# Which of the crystals that contain tin has the wanted minimum direct gap?

Here the question is which of 10 crystals that contain tin has a minimum direct gap of 1.08 eV, within 0.07 eV. To answer it, I calculate the minimum direct gap with PBE+D3(BJ) in GPAW 26.7.0, one crystal at a time.

The following table lists the mean nearest-neighbour distance for every candidate, as known from earlier calculations.

```
candidate   structure  mean nearest-neighbour distance (Å)
SrSnO2           P4mm                               2.2798
SnH4             Pban                               1.7169
Hf2TiSnS8          Pm                               2.4927
HfSnCl8            P2                               2.3930
SiSnS4           P3m1                               2.4505
Sn4Se5S3           Pm                               2.6519
GeSnSe2S2        P2/m                               2.5208
TiSn2S6          C2/m                               2.5005
GeSn3Se4S4       P3m1                               2.5649
TiSn2S6         P-3m1                               2.5246
```

I choose the next candidate using a trend from earlier results: in crystals that contain tin, a larger mean nearest-neighbour distance mostly comes with a smaller minimum direct gap.

For TiSn2S6 (C2/m), the first crystal I calculate, the result is 0.54 eV. Too low, so the next candidate should have a smaller mean nearest-neighbour distance. I pick HfSnCl8, with 2.3930 Å, which gives 2.42 eV. A straight line through the last two results puts the target at a mean nearest-neighbour distance of about 2.4696 Å. Of the crystals left, SiSnS4 comes nearest, with 2.4505 Å, and it gives 1.25 eV. To bring the value down, I go to a crystal with a larger mean nearest-neighbour distance: Hf2TiSnS8 (2.4927 Å). It gives 0.62 eV. Here the search comes to an end with no crystal found. Everything I have computed, read together with the rule I followed, points to a mean nearest-neighbour distance between 2.4505 Å and 2.4927 Å. None of the candidates I have left untried lies there. The closest value came from SiSnS4, with 1.25 eV.